At which strain along [0001] under uniaxial stress does the minimum direct gap of Mg2ZnO3 (P-3m1) reach 4.10 eV, within 0.01 eV? You answer this with r2SCAN+D4 calculations in the unnamed code. For this task, you pick your runs from -1.6, -0.8, 0, +0.8 and +1.6 % and from nothing else.

At 0 %, the first calculation yields 4.04 eV.

The result falls short of the target. A second run at -1.6 % shows the direction and gives 4.15 eV.

From a linear estimate, the target lies at about -0.87 %. You run the nearest setting, -0.8 %, which gives 4.10 eV.

With this result the search is complete.